Tuning the maximum zone-centre vibration frequency of BN (zinc blende) by share of N replaced by As

The question here is the share of N replaced by As at which the maximum zone-centre vibration frequency of BN (zinc blende) comes to 1141.3 cm⁻¹, within 5.0 cm⁻¹. It is answered by calculations with PBEsol in VASP. Calculations can be done at 0, 25, 50, 75 and 100 % and at no other setting.

The first value, obtained at 75 %, is 807.8 cm⁻¹.

The result falls short of the target, and a single run gives no direction. A second run at 100 % yields 728.5 cm⁻¹.

Since the last step moved away from the target, the next run is at 50 %, on the opposite side, and yields 940.3 cm⁻¹.

A straight line through the last two runs reaches the target at about 3 %. The nearest setting available is 0 %, which gives 1150.9 cm⁻¹.

The results at 0 % and 50 % enclose the target. The next run is therefore at 25 %, between them, and yields 1138.5 cm⁻¹.

The result lies close enough to 1141.3 cm⁻¹, so the search stops after five runs.

To reach exactly 1141.3 cm⁻¹, the setting would need to be about 19.4 %, as interpolation between runs shows.